Using rSCAN in VASP 6.6.1, I vary the biaxial strain in its plane until the electron affinity of CdMoSeO6 (single layer) is 5.223 eV to within 0.008 eV. The crystal structures had been relaxed with r2SCAN before these calculations. The settings open to me are -3, -1.5, 0, +1.5 and +3 %, and nothing else.

I started at 0 % and got 5.193 eV. That falls short of the target. I needed a second point to see the direction and took −3 %: 5.178 eV. The last step went the wrong way, so I went to +3 %, on the other side. It gives 5.347 eV. I picked +1.5 %, between 0 % and +3 %, because the target lies between their results. It gives 5.223 eV. That matches 5.223 eV within tolerance. Done.